Setting the band gap of GaIn3P4 (R3m) through the strain along [0001] under uniaxial stress

Search over strain along [0001] under uniaxial stress for GaIn3P4 (R3m), target band gap 0.33 eV within 0.01 eV, using LDA in SIESTA. All structures had been relaxed with PBEsol before these calculations. Only -1.5, 0, +1.5 and +3 % are available as settings.

Beginning at 0 %: 0.49 eV.

The result is too high. To find the direction, a run at +3 % follows: 0.33 eV.

This is within tolerance, and the search ends after two runs.